ZrSiC2 (P6_3mc): finding the biaxial strain in the (0001) plane that gives the wanted density

Goal: a density of 4.436 g/cm³ for ZrSiC2 (P6_3mc), within 0.009 g/cm³, by adjusting the biaxial strain in the (0001) plane. Calculations: PET-OMat-S+D3(BJ), UPET. I have 0, +1, +2 and +3 % to choose from when setting up runs, and nothing in between.

I began with 0 % and got 4.494 g/cm³. The result so far is too high. Since stretching a crystal usually lowers its density, I moved to +2 %, which gives 4.368 g/cm³. Drawing a straight line through the last two results puts the target near +0.9 %. So next is +1 %, giving 4.430 g/cm³. This lies within the tolerance, which ends the search after three runs.